We have 9 crystals of two elements. We want one with a minimum direct gap of 1.2 eV, give or take 0.2 eV. Each candidate is calculated in turn with PBEsol in GPAW. The atomic positions and cells had already been relaxed with PBE.

For each candidate, the mean atomic mass is already known:

```
candidate        mean atomic mass (u)
GeO2 (P3_121)                      35
CaF2 (fluorite)                    26
TiO2 (Pnma)                        27
GeO2 (P6_222)                      35
Si3Sn (R3m)                        51
SnO2 (I4_1/amd)                    50
SnS2 (Fd-3m)                       61
CdF2 (fluorite)                    50
ScF3 (R-3c)                        25
```

For crystals of two elements, mean atomic mass and minimum direct gap tend to move in opposite directions. A higher mean atomic mass mostly means a smaller minimum direct gap. This trend steers the search. We calculate Si3Sn first. Its minimum direct gap is 0.3 eV. The result is too low. SnO2 has a lower mean atomic mass, namely 50 u. It comes out at 1.3 eV. The target was 1.2 eV. This crystal meets it, so the search stops here.